Among 14 crystals of three elements, I searched for one with a band gap within 0.2 eV of 1.5 eV, calculating the candidates one at a time with PBEsol in GPAW with local orbitals. I had relaxed the crystal structures with PBE before these calculations.

I already had the mean atomic mass for each candidate, as given below.

```
candidate          mean atomic mass (u)
MgZnF4 (Cmmm)                     27.61
TlBiF4 (P-42_1m)                  81.56
Ga3Au3Sb2 (Pmm2)                 130.45
GaAuTe2 (Cmmm)                   130.47
WPb2O5 (C2/m)                     84.78
MgBeS4 (P2_1/c)                   26.93
ZnBeO2 (P3m1)                     26.60
LiAu2Sb2 (I4/mmm)                128.88
AlGa5P6 (Cm)                      46.79
Si5GeN8 (Pm)                      23.22
Al2SbAs (P3m1)                    62.66
HfIrSi2 (Pmn2_1)                 106.72
HgPb2Te3 (Imm2)                  166.30
MnGa2Se4 (I-42m)                  72.90
```

For crystals of three elements, earlier results indicate that a higher mean atomic mass mostly goes with a smaller value of band gap, and I chose the candidates with this in mind.

I started with ZnBeO2, which gives 2.0 eV.

Too high, so I looked for a higher mean atomic mass and took AlGa5P6 (46.79 u). The result is 1.6 eV.

This crystal meets the target of 1.5 eV, and I ended the search here.